## Finding a crystal with a target ionisation energy among films that contain oxygen

Out of 8 films that contain oxygen, which one has an ionisation energy of 7.5 eV, to within 0.1 eV? I calculated the candidates one by one with r2SCAN in the unnamed code. From earlier calculations, the mean nearest-neighbour distance of each candidate is already known:

```json
[
  {"candidate": "Y2ScAlO6(11-20)", "crystal structure": "P-6m2", "film": "7.1 Å", "mean nearest-neighbour distance (Å)": 1.9637},
  {"candidate": "CdO(001)", "crystal structure": "rock salt", "film": "9.4 Å", "mean nearest-neighbour distance (Å)": 2.3441},
  {"candidate": "CdSn2O3(100)", "crystal structure": "C2/m", "film": "4.6 Å", "mean nearest-neighbour distance (Å)": 2.0814},
  {"candidate": "AlInCu2O4(10-10)", "crystal structure": "P-3m1", "film": "10.6 Å", "mean nearest-neighbour distance (Å)": 1.8826},
  {"candidate": "InBiO3(11-20)", "crystal structure": "R3c", "film": "8.8 Å", "mean nearest-neighbour distance (Å)": 2.1129},
  {"candidate": "CaSnO3(11-20)", "crystal structure": "R-3", "film": "8.3 Å", "mean nearest-neighbour distance (Å)": 2.0746},
  {"candidate": "GaCuO2(100)", "crystal structure": "Pna2_1", "film": "8.0 Å", "mean nearest-neighbour distance (Å)": 1.8407},
  {"candidate": "WO3(100)", "crystal structure": "P4/ncc", "film": "5.2 Å", "mean nearest-neighbour distance (Å)": 1.7541}
]
```

For films that contain oxygen, earlier results show that those with a larger mean nearest-neighbour distance mostly have a lower ionisation energy. That helps decide which candidate to try next. The first candidate, CdSn2O3(100), gives 4.4 eV. Since the result is too low, I moved to a crystal with a smaller mean nearest-neighbour distance, namely GaCuO2(100) (1.8407 Å), which gives 5.3 eV. That is too low, so the next candidate should have a smaller mean nearest-neighbour distance: WO3(100), with 1.7541 Å. It gives 8.7 eV. At this point there is nothing left to try. The rule we used, together with the values already in hand, puts the mean nearest-neighbour distance of the wanted crystal between 1.7541 Å and 1.8407 Å, with 7.5 eV as the aim. None of the untried candidates has a value in that range. For reference, WO3(100) came closest at 8.7 eV.